The aim is to find, among 13 crystals that contain mercury, one with a density of 6.367 g/cm³, within 0.100 g/cm³. Candidates are calculated one at a time with PW91 in SIESTA.

Known values of mean atomic mass for all candidates are as follows.

```
candidate                   mean atomic mass (u)
CsHgCl3 (cubic perovskite)                 87.97
Sr2HgN2 (I4/mmm)                           80.77
ZnHgTeSe (R3m)                            118.14
Cs2HgPdCl6 (I4/mmm)                        78.55
Li12Ag3Hg (Pm-3m)                          37.97
Hg2SeS (P3m1)                             128.05
CdHgS2 (P3m1)                              94.28
CdHgSeS (R3m)                             106.01
CdHgS2 (Pmn2_1)                            94.28
Cd2Hg2Te3S (Pm)                           130.11
SrHgPBr (Pmm2)                             99.77
Hg5SeS4 (R3m)                             121.02
Cs2HgPdI3Cl3 (Fmm2)                       105.99
```

For crystals that contain mercury, earlier results indicate that the density is mostly higher where the mean atomic mass is higher, which informs the choice of candidate.

Hg5SeS4 is the first candidate. Its density is 7.495 g/cm³. Too high. Next comes SrHgPBr, whose mean atomic mass is lower at 99.77 u, and it gives 5.388 g/cm³. The last two results, joined by a straight line, suggest a mean atomic mass near 109.64 u. Next is CdHgSeS (106.01 u), the closest remaining, with 6.373 g/cm³. This is within the tolerance of the target, so this crystal is the one sought.